Search for the strain along [001] under uniaxial stress that gives In2Sb2Te3Se3 (Imm2) a target volume per atom

Sought: the strain along [001] under uniaxial stress at which the volume per atom of In2Sb2Te3Se3 (Imm2) reaches 28.21 Å³, within 0.01 Å³. This is answered by calculations with PET-MAD-S 1.6 in UPET 0.3.1. The available settings are limited to -3, -2, -1 and 0 %.

First, 0 % is tried, giving 28.49 Å³. The value so far is too high. Since stretching a crystal usually gives it more volume, -1 % was run next. It gave 28.38 Å³. The last two runs, joined by a straight line, point to about -2.5 %. At -3 %, the nearest available, 28.21 Å³ is obtained. The target of 28.21 Å³ is met within the tolerance. The search is complete after three runs.